# Setting the mean nearest-neighbour distance of Na2La2Ti3O10 (I4/mmm) by biaxial strain in the (001) plane

For Na2La2Ti3O10 (I4/mmm), we look for the biaxial strain in the (001) plane that brings the mean nearest-neighbour distance to 2.0121 Å, to within 0.0008 Å, using PET-OMAD-S calculations in UPET 0.3.1. For this, the options are 0, +1.5, +3 and +4.5 %, with nothing outside that list.

Run one is at 0 % and comes out at 2.0074 Å. The value so far is too low. Since stretching a crystal usually moves its atoms apart, the next run uses +3 %, which gives 2.0177 Å. A straight line through the last two runs reaches the target at about +1.4 %. The nearest available setting is +1.5 %, which gives 2.0122 Å. That is within tolerance of the target, so the search stops here after three runs.

The table below lists every run described above, in the order in which it was made.

| strain (%) | mean nearest-neighbour distance (Å) |
|---|---|
| 0 | 2.0074 |
| 3 | 2.0177 |
| 1.5 | 2.0122 |